## Search over thickness of a film with (010) faces for a chosen surface energy of Ta3CN2 (Amm2)

The question is at which thickness of a film with (010) faces the surface energy of Ta3CN2 (Amm2) reaches 3.073 J/m², within 0.004 J/m². This is answered by calculations with PET-MAD-S 1.6 in UPET. Calculations can be carried out at 4.6, 9.2, 13.7 and 18.3 Å only.

A first calculation was made at 9.2 Å, giving 3.088 J/m².

Because the value lies above the target and the direction is unknown after one run, a run at 13.7 Å followed. It gives 3.073 J/m².

The result is close enough to the target of 3.073 J/m², and two runs were needed in total.